Among 15 crystals that contain germanium, a crystal with a longitudinal speed of sound of 6.59 km/s within 0.10 km/s is sought. The candidates are calculated one after another with MACE-MPA-0 in MACE 0.3.16. For each candidate, the volume per atom obtained in earlier calculations is given in the table below.

\begin{tabular}{lr}
\hline
candidate & volume per atom (Å³) \\
\hline
TaW2Si4Ge2 (Cm) & 14.319 \\
Be2GeSnAs4 (I-4) & 21.468 \\
WGeO5 (Pm) & 11.986 \\
GeSnO3 (Cm) & 14.705 \\
Ge3N2O3 (Cmc2\_1) & 11.297 \\
V4GeSnC4 (P3m1) & 13.389 \\
Si3Ge2SnN8 (Pm) & 12.158 \\
NiPdSiGe (Pmm2) & 13.846 \\
Si7GeSn2 (Cm) & 23.313 \\
Y4Pt4GeSn3 (P-43m) & 24.471 \\
CoNiSiGe (P2\_1/m) & 12.649 \\
YMn6GeSn5 (P-6m2) & 17.850 \\
HfTiCo4Ge4 (Cmmm) & 14.357 \\
NiPt3Si2Ge2 (Pm) & 15.247 \\
CaGe2 (R-3m) & 24.047 \\
\hline
\end{tabular}

In earlier results for crystals that contain germanium, crystals with a larger volume per atom were mostly found to have a lower longitudinal speed of sound, and this was taken into account in choosing the next candidate.

For WGeO5, the first crystal calculated, the longitudinal speed of sound comes out as 5.50 km/s. The result lies below the target. Accordingly, Ge3N2O3, whose volume per atom of 11.297 Å³ is smaller, is calculated next and gives 6.61 km/s. This crystal meets the target within the tolerance and is thus the one being looked for.